**Tuning the density of Ge (R-3) by biaxial strain in the (0001) plane**

The aim is to find the biaxial strain in the (0001) plane at which Ge (R-3) has a density of 5.43 g/cm³ to within 0.01 g/cm³. Each run is a PBE calculation in CP2K. The accessible settings are limited to 0, +1, +2 and +3 %.

The first run, at 0 %, gives 5.50 g/cm³. The value so far is too high. Since stretching a crystal usually lowers its density, the next run uses +2 %, which gives 5.35 g/cm³. A straight line through the two latest results crosses the target at roughly +0.9 %. With +1 % as the nearest available setting, the run gives 5.43 g/cm³. The tolerance is met, and the search concludes.